## Tuning the mean nearest-neighbour distance of SiO2 (rutile) by adjusting the thickness of a film with (001) faces

The aim here is to find the thickness of a film with (001) faces at which SiO2 (rutile) has a mean nearest-neighbour distance of 1.7213 Å, give or take 0.0020 Å, using calculations with r2SCAN in the unnamed code. The choice is limited, as the calculations can be carried out only at 4, 8.1, 12.1 and 16.2 Å.

The first run, at 8.1 Å, gives 1.6869 Å. The value falls short of the target. With only one point, the direction is not yet clear, so we try 16.2 Å next, which yields 1.7220 Å. That lies within the tolerance, and no further runs are needed.